Target: a band gap of 1.8 eV ± 0.1 eV. Candidates: 16 crystals that contain chlorine. Method: optB88-vdW, CP2K, one candidate per run.

Values of formation energy from earlier calculations are given for all candidates in the table below.

| candidate | formation energy (eV/atom) |
|---|---|
| SnPbCl4 (Pmn2_1) | -1.35 |
| NbSbCl8 (Cmmm) | -1.16 |
| ZrHfBr3Cl5 (P1) | -2.00 |
| Hf2Ti2BrN4Cl3 (Pm) | -1.98 |
| ScInAsCl (R3m) | -1.04 |
| KLiSn4Cl10 (I422) | -1.45 |
| HgCl (I4/mmm) | -0.70 |
| Cs4As3Cl3 (Cm) | -1.25 |
| LiCuBrCl (P3m1) | -1.19 |
| ZnCdAsCl (P3m1) | -0.53 |
| HfCl4 (C2/c) | -2.15 |
| ZrCl4 (C2/c) | -2.10 |
| HfNCl (Pmmn) | -2.19 |
| LiAgTcCl6 (R3) | -1.09 |
| HfCl4 (P2/c) | -2.11 |
| KNbCl6 (F-43m) | -1.75 |

Among crystals that contain chlorine, earlier calculations indicate that a higher formation energy usually goes with a smaller band gap, and the search is guided accordingly.

HfCl4 (C2/c) is calculated first, giving a band gap of 3.7 eV.

The result exceeds the target. The next candidate therefore has a higher formation energy: SnPbCl4 (-1.35 eV/atom), which gives 3.3 eV.

This is too high, so a crystal with a higher formation energy is taken next: HgCl, with -0.70 eV/atom. It gives 1.9 eV.

This is the crystal that was sought, and the search ends.